Aim: find the pressure at which WMoO6 (Imma) has a lattice parameter a of 7.4666 Å, within 0.0020 Å. Calculations with PET-OMAD-S in UPET. Available settings for the runs: 0, 1.5, 3 and 4.5 GPa. No other values can be run.

Starting at 1.5 GPa, the result is 7.4813 Å.

Value too high at this point. Because pressure usually shortens the lattice parameters, the correction points toward 3 GPa. Run at 3 GPa: 7.4666 Å.

That meets the target 7.4666 Å within tolerance. Search stopped after two runs.